This entry documents a search among 13 films that contain sodium for a surface energy of 1.563 J/m² (tolerance 0.050 J/m²), evaluating candidates individually with PBEsol in the unnamed code. Each candidate's mean nearest-neighbour distance has already been calculated. The values are given in the table below.

\begin{tabular}{lrrr}
\hline
candidate & crystal structure & film & mean nearest-neighbour distance (Å) \\
\hline
Na2Ag3Cl5(010) & C2/m & 5.9 Å & 2.568 \\
NaNbO3(11-20) & R3c & 11.0 Å & 1.969 \\
ThNa2F6(10-10) & P-62m & 10.4 Å & 2.266 \\
NaPN2(110) & I-42d & 8.8 Å & 1.801 \\
Na2MnCl4(010) & Pbam & 11.8 Å & 2.542 \\
NaLiCl2(11-20) & R-3m & 9.4 Å & 2.507 \\
K2NaAlF6(110) & Fm-3m & 8.6 Å & 2.024 \\
KNa2SbS4(001) & I-42m & 7.8 Å & 2.578 \\
Na2PbO2(010) & P2\_12\_12\_1 & 13.5 Å & 2.221 \\
NaScZn4N4(100) & P2/m & 5.8 Å & 2.045 \\
Na3Sn(100) & I4/mmm & 7.2 Å & 3.134 \\
NaLiGa8(010) & C2/m & 6.3 Å & 2.636 \\
Na2HfZnO4(010) & C2/m & 7.8 Å & 2.072 \\
\hline
\end{tabular}

For films that contain sodium, earlier results indicate that mean nearest-neighbour distance and surface energy mostly move in opposite directions. Candidates with a larger mean nearest-neighbour distance are therefore expected to have a lower surface energy.

The first calculation, for NaScZn4N4(100), yields 0.778 J/m².

This result is too low. A crystal with a smaller mean nearest-neighbour distance is therefore next. This is NaPN2(110), with a mean nearest-neighbour distance of 1.801 Å. It gives 1.535 J/m².

As the result falls within the tolerance, this crystal is the one the search was for.